At which pressure does the lattice parameter c of Rb12IBr10Cl (C2/m) reach 11.40 Å, within 0.03 Å? We answer this with CHGNet 0.3.0+D3(BJ) calculations in the chgnet package. Only 0, 1.5, 3 and 4.5 GPa can be chosen as settings for a run.

The first run, at 0 GPa, gives 11.69 Å. So far the result is too high. We know that pressure usually shortens the lattice parameters, and this tells us which side to move to. The next setting is 1.5 GPa, and it gives 11.39 Å.

That is within the tolerance, and the search ends here. If we interpolate between the runs, the value of exactly 11.40 Å falls at about 1.45 GPa.